We look for the pressure at which BAs (zinc blende) has an elastic constant C44 of 164.4 GPa, within 1.0 GPa. The runs use PBEsol in VASP. The available settings are 0, 3, 6, 9 and 12 GPa. No other settings can be run.

The first run, at 3 GPa, gives 154.4 GPa.

The result is below the target. A single run cannot tell the direction, so the next one is at 9 GPa. It gives 164.3 GPa.

The result meets the tolerance. We stop here.